Using GPAW with PBEsol+D3(BJ), the workflow calculates the minimum direct gap of 10 crystals that contain bismuth one by one until it finds a value of 2.48 eV, within 0.10 eV. These calculations start from structures relaxed in a preceding step with PBE+D3(BJ).

The mean atomic mass of every candidate is already known and is listed in the table below.

| candidate | mean atomic mass (u) |
|---|---|
| Bi2SeS2 (Pm) | 112.2 |
| BiSbTe2S (R3m) | 123.6 |
| BiSbTe2Se (P2_1/m) | 133.0 |
| AlBiO3 (R-3) | 56.8 |
| BiSb3Te3Se3 (Cm) | 119.4 |
| BiTeCl (P6_3mc) | 124.0 |
| BiI3 (R-3) | 147.4 |
| BiSI (Pnma) | 122.6 |
| Bi2BrClO2 (P2_1/m) | 94.2 |
| LiBiCl4 (C2/m) | 59.6 |

Since, among crystals that contain bismuth, the minimum direct gap has mostly been smaller where the mean atomic mass is higher, the workflow takes this into account when choosing the next candidate.

The first candidate is BiTeCl, whose minimum direct gap comes out as 1.14 eV. Since the result lies below the target, a crystal with a lower mean atomic mass is taken next: Bi2BrClO2, at 94.2 u, which gives 2.22 eV. This is too low, so the next candidate should have a lower mean atomic mass. The choice is LiBiCl4, whose mean atomic mass is 59.6 u, and it gives 2.93 eV. The search finishes without success after three runs. The computed values, read together with the selection rule, narrow the expected mean atomic mass to the range from 59.6 u to 94.2 u, and no candidate that has not yet been run lies within it. The closest of the completed calculations was for Bi2BrClO2, which gave 2.22 eV.